This section determines the biaxial strain in the (0001) plane for which the minimum direct gap of Y4Zr3HfO14 (R-3m) is 2.801 eV within 0.010 eV. All runs use WC in GPAW. All structures used here had previously been relaxed with r2SCAN. Runs are available at -3, -1.5, 0, +1.5 and +3 % and at no intermediate or further settings.

The first run, at 0 %, gives 2.879 eV. Because the value is too high and one point does not give the direction, the next run is at -3 %. The result is 2.683 eV. From the last two runs, a linear estimate gives roughly -1.2 %. The next run is therefore at -1.5 %, the nearest possible setting, and gives 2.803 eV. This meets the target: at -1.5 %, the value is 2.803 eV.